The search covers 10 crystals of three elements, with a target mean nearest-neighbour distance of 2.0254 Å and a tolerance of 0.0400 Å. The mean nearest-neighbour distance of one candidate at a time is calculated with MACE-MPA-0 in MACE 0.3.16.

For every candidate, the mean atomic mass is known in advance, as listed here.

```
candidate  structure  mean atomic mass (u)
CoAgO2      P6_3/mmc                 49.70
LaRu2Ge2      I4/mmm                 97.26
GdMgGa         P-62m                 83.76
Y2GeS4         I-4m2                 54.10
Si4GeC3        P-43m                 27.63
LiAg3O2        Pn-3m                 60.42
In2PCl        Pmn2_1                 74.02
SrInGe          Pnma                 91.69
HfSiO4          Ima2                 45.10
ZrInN2        P4/nmm                 58.51
```

Earlier results for crystals of three elements show that a higher mean atomic mass mostly comes with a larger mean nearest-neighbour distance. This trend guides the choice of candidates. The calculation for SrInGe, chosen first, gives a mean nearest-neighbour distance of 3.0028 Å. With the result too high, the search turns to a lower mean atomic mass. CoAgO2, with 49.70 u, gives 1.9939 Å. This lies inside the tolerance, which identifies this crystal as the one sought.